At what thickness of a film with (11-20) faces does the mean nearest-neighbour distance of IrRu (R-3m) reach 2.5673 Å, to within 0.0010 Å? We answer this with calculations using PBEsol in Quantum ESPRESSO 7.5. Calculations can only be run at the following settings: 5.4, 6.7, 8.1 and 9.4 Å.

Starting at 8.1 Å, we obtain 2.5697 Å. This lies above the target, and one point alone does not tell us which way to move. At 9.4 Å we obtain 2.6004 Å. The last step went the wrong way, so the next run is on the other side, at 6.7 Å. It gives 2.5667 Å. This is within the tolerance, so the search stops here.